Finding the biaxial strain in the (001) plane that gives CdHgTeS (Pmm2) a set volume per atom

The task was to find the biaxial strain in the (001) plane that brought the volume per atom of CdHgTeS (Pmm2) to 31.557 Å³, within 0.020 Å³. Calculations were done with PBE in CP2K. Runs were possible only at -1, -0.5, 0, +0.5 and +1 %.

A first run at 0 % gave 31.467 Å³. Because stretching a crystal usually gives it more volume, and the value so far was too low, we moved to +0.5 %. It gave 31.553 Å³. It was within the tolerance, so the search stopped there.